## A search through crystals that contain zinc for a given effective electron mass

We search 8 crystals that contain zinc for an effective electron mass of 0.216 mₑ, within 0.010 mₑ. Each candidate needs its own calculation. These use PBEsol in GPAW. The crystal structures were relaxed beforehand with PBE.

We start from known values. The table shows the minimum direct gap of each candidate, taken from earlier calculations.

| candidate | structure | minimum direct gap (eV) |
|---|---|---|
| Mg2ZnCdS4 | I-42m | 2.135 |
| Zn2SiO4 | I4/mmm | 2.073 |
| ZnSO4 | F-43m | 4.274 |
| ZnHgSn2O6 | R3 | 0.595 |
| ZnIn2O4 | spinel | 1.083 |
| MgZnIn4O8 | F-43m | 1.396 |
| Sc2ZnO4 | spinel | 2.897 |
| ZnAl2O4 | spinel | 3.740 |

Earlier data on crystals that contain zinc help here. In these, the effective electron mass is mostly larger where the minimum direct gap is larger. This tells us which candidate to try. We start with MgZnIn4O8. The result is 0.195 mₑ. We are below the target. Next is Mg2ZnCdS4, with a larger minimum direct gap of 2.135 eV. Its result is 0.200 mₑ. The result is below the target. The next candidate should have a larger minimum direct gap. We take Sc2ZnO4, whose minimum direct gap is 2.897 eV. It gives 0.411 mₑ. The search ends here without a match. Based on the results so far and the rule that guided the search, the wanted crystal should have a minimum direct gap between 2.135 eV and 2.897 eV. None of the untried candidates has a minimum direct gap in that range. The closest result was that of Mg2ZnCdS4, with 0.200 mₑ. The search took three runs in total.